## Matching a target uniaxial stress of TaSbSe2S2 (P-6m2) through adjustment of the strain along [11-20] under uniaxial stress

At which strain along [11-20] under uniaxial stress does the uniaxial stress of TaSbSe2S2 (P-6m2) come to 0.609 GPa, within a tolerance of 0.100 GPa? Calculations with PBE+D3(BJ), carried out in VASP, are used to answer this. Runs were possible at -1, -0.5, +0.5 and +1 % only, and the discussion below is confined to these settings.

As a starting point, the calculation at -0.5 % gives -0.620 GPa. At +0.5 %, the calculation gives 0.568 GPa. This setting was selected because the preceding value was too low and because more stretching needs more tensile stress. This is sufficiently close to the target value of 0.609 GPa, and the search ends here.